### Which pressure brings CuAg3Br2Cl2 (R-3m) to the target volume per atom?

Using PBE in Quantum ESPRESSO 7.5, we look for the pressure at which CuAg3Br2Cl2 (R-3m) has a volume per atom of 20.81 Å³, give or take 0.08 Å³. We can only run the calculation at 0, 1, 2, 3 and 4 GPa.

The starting point is 0 GPa, with a result of 22.03 Å³. The value so far is too high. Since pressure lowers the volume per atom, the next setting to try is 1 GPa, which gave 21.54 Å³. The direction was right, the distance too short. A run further along at 3 GPa gives 20.79 Å³. With that, the result is within the tolerance and the search is done. To hit 20.81 Å³ exactly, interpolation between the runs points to about 2.95 GPa.